The aim is to identify, from 9 crystals of space group F-43m that contain cadmium, a crystal whose maximum zone-centre phonon frequency without LO shift equals 321.69 cm⁻¹ with a tolerance of 3.00 cm⁻¹. Candidates are calculated one after another with PBEsol in GPAW.

For each candidate, the bulk modulus is already available from earlier calculations and is reported below.

| candidate | bulk modulus (GPa) |
|---|---|
| Li2InCd | 43 |
| LiCdAuSn | 74 |
| Li2TlCd | 39 |
| MgAl4CdO8 | 189 |
| Li2CdIr | 85 |
| Li2CdAg | 49 |
| LiCdPtSn | 100 |
| Li2CdPt | 75 |
| LiGaCdPt | 111 |

Earlier results for crystals of space group F-43m that contain cadmium indicate that those with a higher bulk modulus mostly also have a higher maximum zone-centre phonon frequency without LO shift, and this trend guides the choice of candidates.

The search starts with MgAl4CdO8, yielding 801.09 cm⁻¹. As this exceeds the target, a crystal with a lower bulk modulus is chosen next: Li2InCd, with 43 GPa, which gives 323.73 cm⁻¹. This crystal therefore meets the criterion of 321.69 cm⁻¹, and the search concludes after two runs.